The density of crystals of space group P-6m2 and the search for a target value

This section identifies which of 12 crystals of space group P-6m2 has a density of 3.80 g/cm³, within 0.30 g/cm³. We calculated candidates one by one with optB88-vdW in CP2K. The known mean atomic mass of every candidate is listed below.

| candidate | mean atomic mass (u) |
|---|---|
| Sc2AlP3 | 34.97 |
| Sc2AlAs3 | 56.94 |
| WMoTe2Se2 | 115.49 |
| Sc2AlSb3 | 80.36 |
| WSnS4 | 71.80 |
| Zn4As2Se | 70.05 |
| NbWTe4 | 131.19 |
| TaNb3S8 | 59.68 |
| TaNbCN | 74.97 |
| SiGe | 50.36 |
| Sc2AlBi3 | 123.97 |
| WN2 | 70.62 |

Earlier results for crystals of space group P-6m2 show that those with a higher mean atomic mass mostly have a higher density. We used this to guide the choice.

For WN2, the first candidate, the density is 12.13 g/cm³. To lower the result, we chose SiGe, whose mean atomic mass is lower (50.36 u). This gives 3.78 g/cm³. The result is within the tolerance, so the search ends with this crystal after two runs.